At what shear strain between [100] and [001] does the mean nearest-neighbour distance of SiO2 (rutile) reach 1.7598 Å, within 0.0010 Å? To be settled by PBEsol calculations in GPAW. Calculations are limited to the settings 0, +1.2, +2.4 and +3.6 %.

Run 1, at +3.6 %, gives 1.7571 Å. A value below the target at the end of the range leaves only one direction open. The run with +2.4 % comes next and gives 1.7628 Å. Neither +2.4 % nor +3.6 % is within tolerance, though the target (1.7598 Å) lies between their results and the two are neighbouring settings. The closer of the two is +3.6 %, with 1.7571 Å. By straight-line interpolation the target would be reached near +3.0 %.